### Screening crystals that contain potassium for a target Young's modulus

Target: a Young's modulus of 104.0 GPa, within 2.0 GPa, among 9 crystals that contain potassium. Candidates are computed in turn with PBE in Quantum ESPRESSO 7.5. The table lists the formation energy of each candidate, as known from earlier calculations.

| candidate | structure | formation energy (eV/atom) |
|---|---|---|
| K2AlAgCl6 | Fm-3m | -1.52 |
| K2LiAlF6 | Fm-3m | -3.20 |
| KTlCl2 | P-3m1 | -1.50 |
| K3NaTe2 | P-4m2 | -0.98 |
| RbKMg2F6 | Fm-3m | -3.26 |
| KCl | rock salt | -2.00 |
| KAgSiF6 | F-43m | -2.65 |
| KMnF3 | cubic perovskite | -2.58 |
| K4IF3 | Pm-3m | -2.17 |

The choice is guided by earlier results for crystals that contain potassium: a higher formation energy has mostly come with a lower Young's modulus. First up is K4IF3, at 24.7 GPa. The result is too low. Next comes K2LiAlF6, whose formation energy is lower (-3.20 eV/atom). It gives 57.8 GPa. Since the result falls short of the target, the next candidate is chosen with a lower formation energy. This is RbKMg2F6, with a formation energy of -3.26 eV/atom, and its calculation yields 103.9 GPa. The result meets the target of 104.0 GPa, which ends the search with this crystal.